Using LDA in VASP, we calculated the effective hole mass of one candidate at a time, looking among 9 crystals of space group Cmm2 for a value of 1.542 mₑ within 0.050 mₑ.

The minimum direct gap of each candidate was already known from earlier calculations and is listed below.

| candidate | minimum direct gap (eV) |
|---|---|
| SiGeSn2O8 | 1.70 |
| Hf2TaIrO8 | 0.73 |
| Sc2ZnSe2S2 | 1.90 |
| ScHf2NbO8 | 2.71 |
| ZnCd3Te2Se2 | 0.45 |
| Hf2NbIrO8 | 0.57 |
| ZnIn2Se2S2 | 0.95 |
| HfGeSn2O8 | 2.00 |
| Y3Al5N8 | 1.18 |

Among crystals of space group Cmm2, earlier results showed that the effective hole mass was mostly larger where the minimum direct gap was larger. The search followed this trend.

For the first candidate, ZnCd3Te2Se2, the calculation gave 0.129 mₑ. The value lay below the target, so the search moved to a larger minimum direct gap. For HfGeSn2O8, with 2.00 eV, the calculation gave 1.538 mₑ. This crystal met the target within the tolerance, and the search ended after two runs.